## Crystals that contain palladium: screening for a given net spin moment per atom

Goal: find which of 16 crystals that contain palladium comes to a net spin moment per atom of 2.294 μB, within 0.060 μB. I ran r2SCAN in VASP, one candidate after another. All structures come from an earlier relaxation with PBEsol.

For each candidate, the density of states near the Fermi level from earlier calculations is as follows.

```
candidate    structure  DOS within 0.2 eV of the Fermi level (states/eV per atom)
Fe2PdPt           Pmmm                                                       0.59
NiPd              Pmmn                                                       1.18
CoNiPd2           Pmmm                                                       0.98
CoPdPtRu          Pmmm                                                       0.85
FeCo2Pd         P2_1/m                                                       0.82
Fe2CoPd           Pmmm                                                       0.78
MnPd         CsCl type                                                       0.49
MnFeNi3Pd3        Amm2                                                       0.52
CeGa2Pd2        P4/nmm                                                       0.85
Co2Pd             Immm                                                       1.00
Fe3Co4Pd            Pm                                                       0.70
Fe2PdPt           P3m1                                                       0.79
Ni3Pd             Imm2                                                       1.16
Co2NiPd           Cmmm                                                       0.72
Fe3Ni2Pd          C2/m                                                       0.69
Fe2Ni2PdPt3       Pmm2                                                       0.61
```

Among crystals that contain palladium, a higher density of states near the Fermi level has mostly gone with a smaller net spin moment per atom in earlier results, so I let that guide which candidate to try. I began with Fe2PdPt (Pmmm) and got 1.740 μB. Too low. I moved to MnPd, whose density of states near the Fermi level is lower at 0.49 states/eV per atom, and got 2.268 μB. That is close enough to 2.294 μB, so the search ends with this crystal.